Find the thickness of a film with (10-10) faces that brings the band gap of LiGaS2 (P-3m1) to 1.38 eV within 0.01 eV. Calculations use PBEsol in VASP. We may carry out runs at 9.2, 12.2, 15.3 and 18.3 Å and at no intermediate or additional settings.

At 18.3 Å the result is 1.30 eV. Since the first run was already at an end of the range and came out too low, all remaining settings lie on one side. 15.3 Å is next and gives 1.32 eV. The step was in the correct direction yet fell short, so we move further, to 12.2 Å, and obtain 1.38 eV. That is close enough to the target, so we stop here.